Calculations with r2SCAN in VASP are used to establish the pressure that gives Cs2SiF6 (Fm-3m) a minimum direct gap of 9.000 eV, to within 0.070 eV. Runs are limited to the following settings: 0, 2.5, 5 and 10 GPa.

The first run, at 0 GPa, gives 8.131 eV.

At the outermost setting used in the first run, the value came out too low, which leaves only the settings on one side. Of these, 2.5 GPa is taken next and gives 8.632 eV.

On a straight line through the last two results the target lies near 4.3 GPa. This is approximated by 5 GPa, which gives 8.995 eV.

The tolerance is met, and no further runs are needed. In all, three runs were made.

The calculations referred to above are collected in the table that follows, listed in sequence.

```
pressure (GPa)  minimum direct gap (eV)
0                                 8.131
2.5                               8.632
5                                 8.995
```